## Finding the biaxial strain in the (0001) plane that gives MnFe2 (CdI2 type) the wanted maximum atomic spin moment

We looked for the biaxial strain in the (0001) plane at which the maximum atomic spin moment of MnFe2 (CdI2 type) comes to 2.049 μB, give or take 0.004 μB. All runs were done with PBE in GPAW. The available runs cover -1.5, -0.75, 0, +0.75 and +1.5 %, and nothing in between or beyond.

We start at +1.5 %, which gives 2.132 μB.

An extreme setting was tried first. The value there is too high. Only one direction is left open. Setting 0 % is run next. It yields 2.087 μB.

A straight line through the last two runs reaches the target at about −1.27 %. The nearest available setting is −1.5 %, which gives 2.047 μB.

This lands within the tolerance around the target of 2.049 μB, so no further runs are needed.